Calculations at the SCAN level in VASP 6.6.1 are used here to find, one by one, which of 11 crystals that contain indium has a band gap of 0.896 eV, within 0.060 eV. The crystal structures used here had been relaxed beforehand with r2SCAN. Known values of mean atomic mass for the candidates are collected below.

| candidate | structure | mean atomic mass (u) |
|---|---|---|
| In3BiTe4Se2 | Imm2 | 122.18 |
| GaIn4AsP4 | R3m | 72.78 |
| YScIn2N4 | R-3m | 52.44 |
| In2AuSb3 | P-3m1 | 131.98 |
| In3Te2S | I4/mmm | 105.29 |
| In2O3 | Pbcn | 55.53 |
| AlIn7N8 | P-42m | 58.92 |
| AlIn5As6 | P3m1 | 87.55 |
| Y6ScInN8 | C2/m | 50.33 |
| InB2Sb3 | Imm2 | 83.62 |
| InAu2PdSn4 | P2/m | 136.25 |

For crystals that contain indium, earlier results indicate that band gap mostly falls where mean atomic mass is higher. The search uses this to pick candidates.

1. Starting with InAu2PdSn4, the calculation gives 0.000 eV.
2. The value lies below the target. A candidate with a lower mean atomic mass is needed. In3Te2S, at 105.29 u, gives 0.000 eV.
3. Since the result is too low, GaIn4AsP4 is chosen next for its lower mean atomic mass of 72.78 u, and it gives 0.369 eV.
4. Too low. Next is Y6ScInN8, whose mean atomic mass of 50.33 u is lower, with a result of 0.922 eV.

That matches 0.896 eV closely enough, so the search stops after four runs.